Question: which biaxial strain in the (11-20) plane gives Cd5HgTe3S3 (P3m1) a volume per atom of 30.56 Å³, to within 0.04 Å³? Runs with VASP 6.6.1 at the r2SCAN level settle it. The calculations are limited to -1, 0, +1 and +2 %.

The first run, at -1 %, gives 30.01 Å³.

The current value is too low. Stretching a crystal usually gives it more volume, so +1 % is the next choice, and it gives 30.54 Å³. The target, 30.56 Å³, is met within tolerance, and the search ends.